Calculations with mBJ (VASP 6.6.1) were used to establish which biaxial strain in the (001) plane brings the band gap of AlGa3O6 (Cm) to 5.04 eV, with a tolerance of 0.03 eV. Structural relaxation had been carried out separately with PBEsol, prior to the calculations reported here. At -3, -1.5, 0, +1.5 and +3 %, and at no other setting, runs could be performed.

Starting at 0 %, the calculation yields 4.82 eV.

This is below the target, and since a single run does not show which direction to take, a second run follows at -3 %, giving 5.02 eV.

The result meets the target of 5.04 eV within the tolerance, which ends the search.